Search among 14 crystals that contain tungsten for a density of 6.1 g/cm³ within 0.4 g/cm³, calculating one candidate at a time with rev-vdW-DF2 in CP2K 2026.2. Known mean atomic mass of the candidates:

| candidate | mean atomic mass (u) |
|---|---|
| WSe2 (R3m) | 113.93 |
| W2SeS3 (Cm) | 90.47 |
| W3MoSe2S6 (Imm2) | 83.15 |
| WPF (P-6m2) | 77.94 |
| Ti2ReWS8 (Pmm2) | 60.19 |
| WMoS4 (Pm) | 68.01 |
| ZrWBC (R3m) | 74.47 |
| NbW2Si5Sn (Cm) | 79.97 |
| WSeS (Cm) | 98.29 |
| W4Te3Se5 (P3m1) | 126.08 |
| WN (NiAs type) | 98.92 |
| Nb2WMoSe4S4 (Pm) | 75.81 |
| WMoTeSe3 (P3m1) | 107.38 |
| NbW2 (CdI2 type) | 153.53 |

For crystals that contain tungsten, earlier results link a higher mean atomic mass mostly to a higher density, which guides the next choice. Beginning with WSe2, the result is 9.0 g/cm³. The result is too high, so W2SeS3 follows, its mean atomic mass lower at 90.47 u. Result 8.0 g/cm³. This is too high, so a crystal with a lower mean atomic mass is taken next: Nb2WMoSe4S4, whose mean atomic mass is 75.81 u. It gives 6.3 g/cm³. That meets the target. The search ends with this crystal after three runs.